For BaHfSi3O9 (P-6c2), the biaxial strain in the (0001) plane is varied until the density equals 4.537 g/cm³ within 0.009 g/cm³. Each run is an r2SCAN calculation in VASP. The accessible settings are limited to -0.8, 0, +0.8 and +1.6 %.

The first run, at 0 %, gives 4.556 g/cm³.

The current value is too high. Since stretching a crystal usually lowers its density, the next run uses +0.8 %. It gives 4.513 g/cm³.

The results for the adjacent settings 0 % and +0.8 % enclose 4.537 g/cm³, yet each lies outside the tolerance. The closest result belongs to 0 % and amounts to 4.556 g/cm³. Joining the two results by a straight line gives an estimate of about +0.35 % for the target.